The volume per atom of crystals that contain calcium and the search for a wanted value

Among 10 crystals that contain calcium, we look for one whose volume per atom comes to 14.2 Å³ within 0.7 Å³, calculating the volume per atom with PET-MAD-S 1.6 in UPET for one candidate after another. Each candidate's mean atomic mass is known beforehand, as the following table shows.

| candidate | structure | mean atomic mass (u) |
|---|---|---|
| CaZn2N2 | P-3m1 | 39.8 |
| CaY4CdSe8 | F-43m | 81.4 |
| SrCaH4 | Pmc2_1 | 22.0 |
| CaCdAsI | Pmm2 | 88.6 |
| Ca2ZnWO6 | I4/m | 42.5 |
| Ca3Hg3As2P | P-6 | 100.3 |
| CaCu5 | P6/mmm | 59.6 |
| Ca3PN | Pnma | 33.0 |
| CaSn2PbO6 | P4/mmm | 58.1 |
| CaIn2Si2 | P4mm | 65.2 |

Earlier results for crystals that contain calcium show that those with a higher mean atomic mass mostly have a larger volume per atom as well, and this guides the choice among the candidates. The search starts with Ca2ZnWO6, and the result is 11.7 Å³. Being too low, this points towards a higher mean atomic mass. The candidate CaCu5, with a mean atomic mass of 59.6 u, gives 14.7 Å³. With this value inside the tolerance, the crystal in question has been found.